## Candidates among crystals of space group P3m1 for a required maximum zone-centre phonon frequency without LO shift

A maximum zone-centre phonon frequency without LO shift of 291.0 cm⁻¹, to within 3.0 cm⁻¹, is sought among 12 crystals of space group P3m1. One candidate at a time is calculated with rVV10 in VASP 6.6.1. The mean nearest-neighbour distance of each candidate is known from earlier calculations and is listed in the following table.

\begin{tabular}{lr}
\hline
candidate & mean nearest-neighbour distance (Å) \\
\hline
SnPBr & 2.75 \\
ZnGe2SnO5 & 2.06 \\
TiTeS & 2.56 \\
Ga4TeSeS2 & 2.48 \\
MoSeS & 2.50 \\
HfTeS & 2.69 \\
TiSnSe2S2 & 2.59 \\
TiSeS & 2.49 \\
Ga4TeSe3 & 2.53 \\
ZrSeS & 2.63 \\
WMoTe3S & 2.67 \\
HfSeS & 2.61 \\
\hline
\end{tabular}

The choice is guided by earlier results for crystals of space group P3m1, in which the maximum zone-centre phonon frequency without LO shift is mostly lower where the mean nearest-neighbour distance is larger. The first candidate is ZrSeS, and its maximum zone-centre phonon frequency without LO shift comes out as 296.2 cm⁻¹. Too high a value calls for a larger mean nearest-neighbour distance, and WMoTe3S, with 2.67 Å, is calculated next, yielding 358.6 cm⁻¹. Contrary to the rule of thumb, the result for WMoTe3S moved away from the target. The mean nearest-neighbour distance is therefore not a sufficient guide, and the search is continued. As the value lies above the target, SnPBr is selected, having a larger mean nearest-neighbour distance of 2.75 Å. It gives 288.8 cm⁻¹. The crystal looked for is thus identified, its result matching the target of 291.0 cm⁻¹.